To find at which biaxial strain in the (100) plane the mean nearest-neighbour distance of RbSn2PCl6 (P4/mmm) comes to 2.82 Å, within 0.01 Å, we ran calculations with PBEsol in VASP. Calculations can be run only at the following settings: -2.4, -1.2, 0, +1.2 and +2.4 %.

At -1.2 %, the first calculation gives 2.85 Å.

So far the result is too high. It is known that stretching a crystal usually moves its atoms apart, and this points to -2.4 % as the next setting. That run gives 2.82 Å.

The value falls within the tolerance of the target, which completes the search in two runs.